Mercury-doped crystals that contain phosphorus: locating a crystal by its change in volume per atom

Which of these 9 mercury-doped crystals that contain phosphorus reaches a change in volume per atom of 0.880 %, to within 0.200 %? Candidates were calculated one by one, PBEsol in GPAW.

Each candidate already has a calculated distance to the site's neighbours from earlier work. These are the values:

```json
[
  {"candidate": "AlInAsP", "crystal structure": "R3m", "defect": "Hg-doped, cell of 28 atoms", "mean distance to neighbours (Å)": 2.545},
  {"candidate": "Al2In3AsP4", "crystal structure": "Cm", "defect": "Hg-doped, cell of 30 atoms", "mean distance to neighbours (Å)": 2.544},
  {"candidate": "AlBP2", "crystal structure": "R3m", "defect": "Hg-doped, cell of 28 atoms", "mean distance to neighbours (Å)": 2.500},
  {"candidate": "Al2B3P5", "crystal structure": "Cm", "defect": "Hg-doped, cell of 30 atoms", "mean distance to neighbours (Å)": 2.434},
  {"candidate": "ZnCdSi2P4", "crystal structure": "I-4", "defect": "Hg-doped, cell of 40 atoms", "mean distance to neighbours (Å)": 2.510},
  {"candidate": "AlIn5As3P3", "crystal structure": "P3m1", "defect": "Hg-doped, cell of 36 atoms", "mean distance to neighbours (Å)": 2.540},
  {"candidate": "B6P5N", "crystal structure": "Cm", "defect": "Hg-doped, cell of 48 atoms", "mean distance to neighbours (Å)": 2.189},
  {"candidate": "Al2AsP", "crystal structure": "R3m", "defect": "Hg-doped, +4.5% biaxial strain in the (0001) plane, cell of 28 atoms", "mean distance to neighbours (Å)": 2.612},
  {"candidate": "AlInP2", "crystal structure": "P3m1", "defect": "Hg-doped, cell of 36 atoms", "mean distance to neighbours (Å)": 2.538}
]
```

Previous results for mercury-doped crystals that contain phosphorus say that a larger distance to the site's neighbours mostly means a smaller change in volume per atom, at least within this group. The search relies on that. First candidate: Hg-doped AlInAsP, with a change in volume per atom of -0.154 %. Below target, so the next candidate has a smaller distance to the site's neighbours: Hg-doped AlBP2 at 2.500 Å. It gives 3.801 %. Fitting a line through the last two results gives a distance to the site's neighbours of roughly 2.533 Å. Of the remaining crystals, Hg-doped AlInP2 comes closest with 2.538 Å, and gives 0.849 %. That is close enough to 0.880 % to be within the tolerance, so this crystal is the one sought.